# Net spin moment per atom across films that contain iron: locating a target value

To find a crystal with a net spin moment per atom of 1.6 μB within 0.1 μB among 13 films that contain iron, candidates are calculated one after another with r2SCAN in the unnamed code. Structural relaxation preceded these calculations and used PBEsol.

Earlier calculations provide the density of states near the Fermi level of all candidates, as summarized below.

```
candidate,crystal structure,film,DOS within 0.2 eV of the Fermi level (states/eV per atom)
MnFeB2(100),–,"7 Å, Fe at the surface",0.511
Fe2MoB4(001),–,"12 Å, Fe at the surface",0.355
Fe2CoNi3B3(010),–,"8 Å, Co at the surface",0.481
MnFe2Ni3B3(010),–,"8 Å, Mn at the surface",0.406
MnFeCo2Ni2Pt2(110),–,"8 Å, Fe at the surface",0.724
Sr3Fe2O5(010),Immm,5.7 Å,0.129
FeNiB(010),Ima2,7.5 Å,0.486
Mn2Fe2Co(100),C2/m,11.5 Å,0.799
Fe2NiRu(110),P4/mmm,6.3 Å,0.920
FeCo2(001),Cmcm,10.2 Å,0.816
ThFe2Si2(100),I4/mmm,4.0 Å,0.583
FeCo2Ni2(100),C2/m,14.2 Å,0.913
Mn5Fe3Os2B10(100),–,"7 Å, Os at the surface",0.463
```

Among films that contain iron, a higher density of states near the Fermi level mostly goes with a larger net spin moment per atom, according to earlier results. The search uses this trend to pick the next candidate.

For MnFe2Ni3B3(010), the first candidate, the result is 1.0 μB. This is too low, so a crystal with a higher density of states near the Fermi level is next: ThFe2Si2(100), with 0.583 states/eV per atom. It gives 0.5 μB. The result for ThFe2Si2(100) moved away from the target, against the rule of thumb, so the density of states near the Fermi level is not all that matters. The search continues. A value that is too low calls for a higher density of states near the Fermi level, so FeCo2Ni2(100), whose density of states near the Fermi level is 0.913 states/eV per atom, is calculated next, giving 1.6 μB. FeCo2Ni2(100) meets the target with 1.6 μB, after three runs.